At which pressure does the lattice parameter a of NbAlO4 (P-4m2) reach 3.356 Å, within 0.003 Å? I answered this with PBEsol calculations in VASP. I have 0, 5, 10 and 20 GPa to choose from when setting up runs, and nothing in between.

The first run, at 10 GPa, gives 3.339 Å. The result so far is too low. Since pressure usually shortens the lattice parameters, I moved to 5 GPa, which gives 3.357 Å. That is close enough to 3.356 Å, so I ended the search here. For exactly 3.356 Å, interpolation between the runs gives about 5.28 GPa.